## Search for a specified mean nearest-neighbour distance among crystals of space group Pm that contain sulfur

The task is to identify which of 9 crystals of space group Pm that contain sulfur has a mean nearest-neighbour distance of 2.4538 Å, within 0.0050 Å. The mean nearest-neighbour distance is calculated for one candidate at a time with PBE+D3(BJ) in GPAW.

For all candidates, the mean atomic mass is available in advance, as given in the following table.

| candidate | mean atomic mass (u) |
|---|---|
| W2Mo2Te5S3 | 107.8 |
| TaGaSe2S2 | 78.8 |
| TaInSe2S2 | 86.3 |
| VGaSe2S2 | 57.1 |
| Ta2Pt2Se7S | 111.4 |
| NbGaSe2S2 | 64.1 |
| V2W2Se5S3 | 80.0 |
| Bi2TeSeS | 131.3 |
| W2Mo2Se5S3 | 87.6 |

Within crystals of space group Pm that contain sulfur, earlier results show a larger mean nearest-neighbour distance for most of those with a higher mean atomic mass. This serves as a guide in choosing among the candidates.

The search begins with TaGaSe2S2. Its mean nearest-neighbour distance is calculated as 2.4351 Å.

With the result too low, a candidate with a higher mean atomic mass is selected, namely V2W2Se5S3 at 80.0 u. It yields 2.4113 Å.

The calculation for V2W2Se5S3 runs against the rule of thumb, moving the result away from the target. Other influences besides the mean atomic mass must be present. The search continues. Since the result falls short of the target, the next candidate should have a higher mean atomic mass. This is W2Mo2Se5S3 (87.6 u), which gives 2.4548 Å.

This is the crystal that was sought, and the search ends.